Finding the strain along [010] under uniaxial stress at which Mo4TeSe4S3 (Pm) reaches a target volume per atom

The aim is the strain along [010] under uniaxial stress at which Mo4TeSe4S3 (Pm) has a volume per atom of 19.39 Å³, to within 0.01 Å³. Calculations use PBE+D3(BJ) in VASP. Runs are restricted to -1, -0.5, 0, +0.5 and +1 %, and the search is confined to these settings.

At 0 %, the first calculation gives 19.27 Å³. It is known that stretching a crystal usually gives it more volume. Because the current value is too low, the next run used +0.5 % and obtained 19.33 Å³. A linear estimate puts the target at roughly +1.00 %, so the next run is at +1 %, the closest setting. It gives 19.39 Å³. This is within the tolerance. The search is complete after three runs.